**Screening films with (110) faces by electron affinity**

We calculate the electron affinity of 11 films with (110) faces one after another, with WC in Quantum ESPRESSO 7.5, until one lands within 0.10 eV of 2.66 eV. These calculations use structures relaxed earlier with r2SCAN.

Earlier calculations supply the band gaps listed here for all candidates.

```
candidate      crystal structure             film  band gap (eV)
CdSnP2(110)                I-42d            8.3 Å          0.904
NaSbO2(110)                 C2/c            9.2 Å          1.845
AlAs(110)            zinc blende            8.0 Å          1.132
Li2SiO3(110)              Cmc2_1           14.0 Å          4.391
BaO2(110)                 I4/mmm           16.0 Å          2.150
GaInS3(110)                 C2/m           11.0 Å          0.201
TiCoSb(110)         half-Heusler           12.5 Å          0.246
CdGeP2(110)                I-42d            8.1 Å          0.913
Ta2O5(110)                  C2/c            9.1 Å          3.074
Na3BrCl2(110)             I4/mmm           11.4 Å          4.681
SiC(110)             zinc blende  4.6 Å, H-capped          2.585
```

In films with (110) faces, a larger band gap usually comes with a smaller electron affinity, according to earlier results. The search relies on this.

The first calculation treats CdGeP2(110) and yields 4.44 eV. That is too high, so the next candidate has a larger band gap: SiC(110), at 2.585 eV. It gives 2.64 eV. The result for SiC(110) comes out at 2.64 eV, close enough to 2.66 eV, and ends the search.